Target: a volume per atom of 10.38 Å³ for HfTiN2 (P4/mmm), to within 0.01 Å³, by varying the pressure. Calculations were done with PBEsol in VASP. Only 0, 2, 4 and 6 GPa can be used as settings for the runs.

A first calculation at 6 GPa yields 10.24 Å³. Pressure lowers the volume per atom, as is well established. With the value too low, the search moves to 2 GPa and obtains 10.38 Å³. That falls within the tolerance, which ends the search after two runs.